To find which of 13 crystals of three elements has a volume per atom of 15.379 Å³, within 0.800 Å³, we run HSE06 calculations in VASP on one candidate at a time.

This table lists the known mean atomic mass of each candidate.

```json
[
  {"candidate": "Ba8S7O (P-3m1)", "mean atomic mass (u)": 83.69},
  {"candidate": "TaTlF8 (Amm2)", "mean atomic mass (u)": 53.73},
  {"candidate": "TiZnO3 (I4/mcm)", "mean atomic mass (u)": 32.25},
  {"candidate": "MgHfN2 (R-3m)", "mean atomic mass (u)": 57.70},
  {"candidate": "GaBN2 (R3m)", "mean atomic mass (u)": 27.14},
  {"candidate": "Ga2In3P5 (I-4m2)", "mean atomic mass (u)": 63.88},
  {"candidate": "GaInSb2 (P3m1)", "mean atomic mass (u)": 107.02},
  {"candidate": "AlInTe2 (I4/mcm)", "mean atomic mass (u)": 99.25},
  {"candidate": "AsNO (Cc)", "mean atomic mass (u)": 34.98},
  {"candidate": "Al3GaRu2 (C2)", "mean atomic mass (u)": 58.80},
  {"candidate": "YInS2 (R3m)", "mean atomic mass (u)": 66.96},
  {"candidate": "Al4CuIr (P4/mmm)", "mean atomic mass (u)": 60.62},
  {"candidate": "LiVO3 (R-3)", "mean atomic mass (u)": 21.18}
]
```

We can use a trend from earlier results: in crystals of three elements, a higher mean atomic mass usually comes with a larger volume per atom.

Candidate one is YInS2, and its volume per atom is 25.935 Å³.

This lies above the target. A crystal with a lower mean atomic mass comes next, namely TiZnO3 (32.25 u), and the result is 10.359 Å³.

Draw a straight line through the last two results: it reaches the target at a mean atomic mass of about 43.44 u. Among those left, AsNO with 34.98 u is nearest. Its result is 15.222 Å³.

This crystal meets the target within the tolerance, and the search ends after three runs.